Which strain along [001] under uniaxial stress gives CoNi4Si10 (Immm) a mean nearest-neighbour distance of 2.3488 Å, within 0.0005 Å? Runs with PW91 in SIESTA settle this. Only 0, +1, +2 and +3 % may be used as settings for the runs.

Starting at +1 %, the calculation gives 2.3453 Å. The value so far is too low. Since stretching a crystal usually moves its atoms apart, the next setting to try is +2 %, which gives 2.3491 Å. The result agrees with the target of 2.3488 Å within the tolerance, so no further runs are needed.